Choice of biaxial strain in the (100) plane for a target in-plane stress in Sn4Se5S3 (Cm)

Task: find the biaxial strain in the (100) plane that brings the in-plane stress of Sn4Se5S3 (Cm) to 2.29 GPa (tolerance 0.20 GPa). Method: PBE+D3(BJ), program: the unnamed code. Admissible settings: -2, -1, +1 and +2 %. No intermediate values can be computed.

First run: -2 %, result -2.71 GPa.

The last result is too low, and more stretching needs more tensile stress. Accordingly, -1 % is tried next. It yields -1.29 GPa.

The last step went the right way but not far enough, so the next run is at +2 %, further on. It gives 2.21 GPa.

This meets the target 2.29 GPa within the tolerance. The search ends, having taken three runs.